We look for the pressure at which PbTe (rock salt) has a volume per atom of 32.0 Å³, within 0.1 Å³, and run PBEsol calculations in Quantum ESPRESSO to find it. The workflow accepts only 0, 0.5, 1 and 2 GPa as settings, so the answer has to come from this list.

We begin with 0 GPa, which gives 33.3 Å³. The current value is too high. Physics tells us that pressure lowers the volume per atom. On that basis we pick 0.5 GPa next and get 32.9 Å³.

A straight line through the last two runs reaches the target at about 1.63 GPa. The nearest available setting is 2 GPa, which gives 32.0 Å³. This lies within the tolerance, so the search stops here after three runs.